Task: pick out, from 11 crystals that contain germanium, one with a Young's modulus of 97 GPa (within 9 GPa). The Young's modulus comes from PBEsol runs in Quantum ESPRESSO 7.5, one crystal per run.

From earlier calculations we have the mean nearest-neighbour distance of all candidates. The table lists them.

| candidate | mean nearest-neighbour distance (Å) |
|---|---|
| GeSe (R3m) | 2.6622 |
| SiGe2SnO8 (Cmmm) | 1.8584 |
| PdSiGe (I-4m2) | 2.5961 |
| GePb (zinc blende) | 2.7367 |
| Li4Al4Si3Ge (P-43m) | 2.5534 |
| GeS (R3m) | 2.5573 |
| MgGa2GeN4 (I-4) | 1.9192 |
| Li2HgGeO4 (C222_1) | 1.8704 |
| Si4GeC3 (P-43m) | 1.9898 |
| MgGeN2 (R3m) | 1.8769 |
| Ca6SiGeO2 (Fm-3m) | 2.5251 |

Earlier work on crystals that contain germanium helps here. In those crystals, the Young's modulus mostly falls as the mean nearest-neighbour distance rises. So we pick candidates accordingly.

First up is PdSiGe, with a result of 30 GPa. That is too low. So we pick a crystal with a smaller mean nearest-neighbour distance: Ca6SiGeO2, whose mean nearest-neighbour distance is 2.5251 Å. It gives 126 GPa. A straight line through the last two results puts the target at a mean nearest-neighbour distance of about 2.5465 Å. Of the candidates left, Li4Al4Si3Ge comes nearest, at 2.5534 Å, and it gave 125 GPa. The result is above the target. We move to GeS, with a larger mean nearest-neighbour distance of 2.5573 Å. Its result is 93 GPa. This is the crystal we were looking for.